Using PET-MAD-S 1.6 in UPET, we searched for the pressure at which the basal-plane lattice thermal conductivity at 300 K of LiBC (P6_3/mmc) came to 133 W/(m K), within 1 W/(m K). Because runs were possible at 0, 3, 6 and 12 GPa only, the search was restricted to this set of settings.

The search began at 3 GPa, with a result of 115 W/(m K). The value was below the target. Since one run could not show the direction, a second run was made at 12 GPa, which gave 133 W/(m K). This was within the tolerance of the target, so the search ended.